Which biaxial strain in the (0001) plane gives MgZn2SeS2 (P3m1) a density of 3.505 g/cm³, within 0.010 g/cm³? Runs with revPBE in GPAW settle this. Calculations can only be run at the following settings: -3, -1.5, 0, +1.5 and +3 %.

At 0 % the result is 3.611 g/cm³.
At present the value is too high. It is known that stretching a crystal usually lowers its density, so the search moves to +3 %. This gives 3.466 g/cm³.
A straight line through the two latest results meets the target near +2.2 %, so the next run is at +1.5 %: 3.538 g/cm³.
Between the neighbouring settings +1.5 % and +3 % the result passes 3.505 g/cm³, but neither comes within the tolerance. The best available is +1.5 %, giving 3.538 g/cm³. Drawing a straight line between the two results, the target would be reached at about +2.2 %.

The runs described above are collected in the following table, in the order they were performed.

```
strain (%)  density (g/cm³)
0                     3.611
3                     3.466
1.5                   3.538
```